Finding the right strain along [001] under uniaxial stress for a chosen mean nearest-neighbour distance in Zr2N (rutile)

At which strain along [001] under uniaxial stress does the mean nearest-neighbour distance of Zr2N (rutile) reach 2.2260 Å, to within 0.0010 Å? Calculations with PET-OMAD-S in UPET can answer that. Here the choice is restricted: a run can be set up at 0, +1.2, +2.4 and +3.6 %, but nowhere else.

A first calculation is made at +3.6 %. It returns 2.2167 Å. A shortfall at the very edge of the range tells us where not to look. The search therefore continues on the one remaining side with +2.4 %, which returns 2.2258 Å. This lands close enough to the target of 2.2260 Å, and the search stops there.